## Finding a crystal of the desired refractive index at 589 nm with excitons among crystals that contain carbon

Calculations with G0W0+BSE in VASP were made one candidate at a time to find which of 9 crystals that contain carbon had a refractive index at 589 nm with excitons of 1.58, with a tolerance of 0.02. The atomic positions and cells had been relaxed with HSE06+D3 before the present calculations were made.

The table below lists the mean atomic mass of the candidates, which was known before the search began.

```
candidate  structure  mean atomic mass (u)
CSO              R3m                    20
SeCO             R3m                    36
TeH4CN2         Pnma                    21
AgCN             R3m                    45
CO2             Pbcn                    15
CuCN             R3m                    30
H4SeCN2       Pmc2_1                    15
CS2           rutile                    25
AuCN             R3m                    74
```

In choosing among the candidates, use was made of earlier results for crystals that contain carbon: those with a higher mean atomic mass had mostly shown a higher refractive index at 589 nm with excitons.

The first candidate was SeCO, whose refractive index at 589 nm with excitons came out at 1.62. As the value was above the target, CuCN was calculated next, having a lower mean atomic mass, 30 u. It gave 2.07. For CuCN, the value moved away from the target rather than toward it. This showed that the mean atomic mass did not decide everything, and the search was continued. As the value was above the target, CO2 was calculated next, having a lower mean atomic mass, 15 u. It gave 1.41. A straight line through the last two results put the target at a mean atomic mass of about 19 u. Of the candidates left, CSO came nearest, at 20 u, and it gave 1.58. The crystal examined last was accordingly the one being looked for.